Which of 9 crystals of space group R3m that contain chlorine reaches a formation energy of -1.233 eV/atom, to within 0.040 eV/atom? Candidates are calculated in turn with MACE-MPA-0 in MACE 0.3.16.

Values of the mean nearest-neighbour distance, known from earlier calculations, are given for each candidate in the table below.

<table>
<tr><th>candidate</th><th>mean nearest-neighbour distance (Å)</th></tr>
<tr><td>Cu2BiCl</td><td>2.404</td></tr>
<tr><td>CsYBr2Cl2</td><td>2.929</td></tr>
<tr><td>K2MoBr3Cl3</td><td>2.714</td></tr>
<tr><td>K2NbBr3Cl3</td><td>2.752</td></tr>
<tr><td>K2ReBr3Cl3</td><td>2.700</td></tr>
<tr><td>K2RuBr3Cl3</td><td>2.690</td></tr>
<tr><td>CsAlBr2Cl2</td><td>2.699</td></tr>
<tr><td>Y2Ni3SbCl</td><td>2.559</td></tr>
<tr><td>NaCuBrCl</td><td>2.567</td></tr>
</table>

Among crystals of space group R3m that contain chlorine, a larger mean nearest-neighbour distance mostly goes with a lower formation energy, according to earlier results. The search uses this trend to pick the next candidate.

1. Calculation starts with CsYBr2Cl2, whose formation energy comes out at -2.087 eV/atom.
2. With the result below the target, the search moves to a smaller mean nearest-neighbour distance and takes K2ReBr3Cl3 (2.700 Å), which gives -1.278 eV/atom.
3. A straight line through the last two results puts the target at a mean nearest-neighbour distance of about 2.687 Å. Of the remaining candidates, K2RuBr3Cl3 comes nearest with 2.690 Å and gives -1.222 eV/atom.

This crystal meets the target of -1.233 eV/atom, so the search ends after three runs.